At which share of Sn replaced by Hf does SnSe2 (CdI2 type) reach a maximum gap near the Fermi level of 0.62 eV, within 0.02 eV? We answer that by running r2SCAN+rVV10 calculations in VASP 6.6.1. The geometries come from an earlier relaxation with HSE06+D3. We can only run it at 0, 5.56, 11.11 and 16.67 %, so those are the settings to pick from.

First try: 5.56 %, which gives 0.91 eV. We're over the target. To see which way things go, we try 0 %, and that gives 1.00 eV. The last step went the wrong way, so we try 11.11 %, on the other side. It gives 0.88 eV. Right direction, not enough. Next we try 16.67 %, further along, and get 0.62 eV. That's within the tolerance of the target, so we can stop here.